Which thickness of a film with (11-20) faces gives KCaCO3F (P-6m2) the wanted ionisation energy

The aim was to find the thickness of a film with (11-20) faces at which the ionisation energy of KCaCO3F (P-6m2) reached 5.774 eV, within 0.004 eV. Calculations with PBEsol in VASP 6.6.1 were used. Runs were possible only at 5.1, 7.6, 10.2 and 12.7 Å.

Run 1 was made at 12.7 Å and gave 5.807 eV. Since the opening run sat at the edge of the available settings and came out too high, only one direction was left to search. 7.6 Å followed and returned 5.772 eV. The result fell inside the tolerance, so no further runs were made. The search took two runs.